At which pressure does the volume per atom of Si2GeO6 (C222) reach 13.3 Å³, within 0.1 Å³? We answer this with calculations using PET-OMAD-S+D3(BJ) in UPET 0.3.1. Runs are available at 0, 2.5, 5, 7.5 and 10 GPa and at no other settings.

We start at 2.5 GPa and get 14.2 Å³. It helps to recall that pressure lowers the volume per atom. With the value too high, this points us toward 5 GPa, which gives 13.9 Å³. A linear estimate from the last two runs points to about 10.0 GPa. The nearest setting available is 10 GPa, and there the result is 13.3 Å³. We are now close enough to the target of 13.3 Å³, and the search is complete after three runs.